The aim is to identify, among 10 films that contain sulfur, a crystal with an electron affinity of 3.77 eV within 0.06 eV, calculating the electron affinity of one candidate after another with PBEsol in Quantum ESPRESSO 7.5. Earlier calculations have already provided the band gap of every candidate, summarised in the table that follows.

| candidate | crystal structure | film | band gap (eV) |
|---|---|---|---|
| MgZnHgS3(11-20) | P3m1 | 6.0 Å | 1.94 |
| LaYS3(11-20) | P3m1 | 6.7 Å | 2.00 |
| ZnCd3Se2S2(010) | Cm | 4.1 Å | 2.37 |
| ZnS(110) | zinc blende | 3.8 Å | 2.83 |
| PbS(110) | rock salt | 4.2 Å | 1.73 |
| Ga4CdAs4S(11-20) | R3m | 4.0 Å | 1.70 |
| CuBS2(110) | I-42d | 3.5 Å | 2.11 |
| AlAuS3(010) | Cc | 5.6 Å | 1.14 |
| Mg4CdS5(100) | I-4m2 | 8.1 Å | 2.62 |
| Hg2TeS(11-20) | R3m | 8.8 Å | 0.66 |

For films that contain sulfur, earlier calculations indicate that where the band gap is larger, the electron affinity is mostly smaller. This trend steers the search. Starting with Hg2TeS(11-20), the calculation gives 4.51 eV. To bring the result down, a crystal with a larger band gap is needed, and AlAuS3(010), with a band gap of 1.14 eV, gives 5.06 eV. With AlAuS3(010) the value went the wrong way, despite what the band gap suggested, so more than the band gap is at work here. Further candidates follow. To bring the result down, a crystal with a larger band gap is needed, and ZnCd3Se2S2(010), with a band gap of 2.37 eV, gives 3.67 eV. The last two results, taken on a straight line, point to a band gap of about 2.28 eV, so CuBS2(110) is chosen, whose band gap of 2.11 eV is closest among those left. It gives 3.77 eV. The result lies within the allowed deviation from the target, and this crystal ends the search.